For Hg4SiPbP4 (Amm2), I searched for the pressure that gives a volume per atom of 19.671 Å³, within 0.100 Å³. The runs used PBEsol in Quantum ESPRESSO. Any run would have to use one of 0, 1, 2, 3 and 4 GPa.

Starting at 0 GPa, I got 23.182 Å³. Right now the value is too high. Since pressure lowers the volume per atom, I moved to 2 GPa. The value there is 20.893 Å³. From the last two runs, a linear estimate gives about 3.1 GPa. The closest available choice is 3 GPa. The result there is 19.610 Å³. That is within the tolerance, so the search stops here.